We seek the strain along [001] under uniaxial stress at which the mean nearest-neighbour distance of HfTiO4 (P2/c) reaches 1.9463 Å within 0.0004 Å, using calculations with PBE in VASP. Calculations are available only at -1, -0.5, 0, +0.5 and +1 %.

The first run, at 0 %, gives 1.9439 Å. Because stretching a crystal usually moves its atoms apart, a value that is too low calls for +1 %. This gives 1.9484 Å. A straight line through the last two runs reaches the target at about +0.53 %. The nearest available setting, +0.5 %, gives 1.9461 Å. This is within tolerance: +0.5 % gives 1.9461 Å, found in three runs.